Goal: find the biaxial strain in the (0001) plane that brings the strain normal to the plane of Ge3C (P3m1) to 0.60 %, give or take 0.06 %. Method: r2SCAN, code: VASP 6.6.1. Only -1.6, -0.8, +0.8 and +1.6 % are available as settings for a run.

A first calculation at -0.8 % yields 0.28 %. The current result is too low. It helps to recall that a crystal that is stretched in a plane usually gets thinner across it. Following that, we moved to -1.6 %, with a result of 0.61 %.

0.61 % at -1.6 % meets the target of 0.60 %, so we stop here after two runs. If we interpolate between the runs, the setting for exactly 0.60 % comes out near -1.576 %.